The question is at which thickness of a film with (100) faces the surface energy of MgGeN2 (Pna2_1) comes to 1.763 J/m², within 0.002 J/m². The runs use PBEsol in VASP 6.6.1. Only the settings 5.5, 8.3, 11 and 13.8 Å can be computed.

The search starts at 8.3 Å. The result is 1.745 J/m². This is too low. The direction is not yet known, so a second run is made at 13.8 Å. It gives 1.767 J/m². The target lies between the results at 8.3 Å and 13.8 Å. The next run is at 11 Å, between them. It gives 1.763 J/m². This is within the tolerance. The search ends.

The runs are collected in the table below. The order is that of execution.

| thickness (Å) | surface energy (J/m²) |
|---|---|
| 8.3 | 1.745 |
| 13.8 | 1.767 |
| 11 | 1.763 |